# A band gap to order: choosing from crystals that contain indium

Among 10 crystals that contain indium, I looked for a band gap of 0.7 eV to within 0.1 eV, calculating one candidate at a time with PBE+D3 in SIESTA 5.4.2. The structures themselves come from an earlier relaxation with PBE.

Each candidate's mean atomic mass was available before the search:

| candidate | mean atomic mass (u) |
|---|---|
| Cs2InCuBr6 (I4/mmm) | 92.36 |
| AlGa2In2N5 (C222_1) | 46.61 |
| Al5InP6 (P31m) | 36.30 |
| InB2P3 (R3) | 38.23 |
| Al5GaIn2N8 (P3m1) | 34.15 |
| GaInAsP (P3m1) | 72.61 |
| AlInAs2 (R3m) | 72.91 |
| Al3InO6 (R3) | 29.18 |
| Zn2AlGaIn2O8 (R3m) | 41.79 |
| Al2In3SbAs4 (R3m) | 81.99 |

For crystals that contain indium, earlier results show a clear tendency: a higher mean atomic mass mostly comes with a smaller band gap. I let this guide the choice. I started with Al5InP6, which gives 1.9 eV. That is too high, so next comes a crystal with a higher mean atomic mass: GaInAsP, with 72.61 u. It gives 0.2 eV. The value is too low, so the next candidate has a lower mean atomic mass: AlGa2In2N5, at 46.61 u, giving 0.8 eV. That meets the target of 0.7 eV, so this crystal is the one.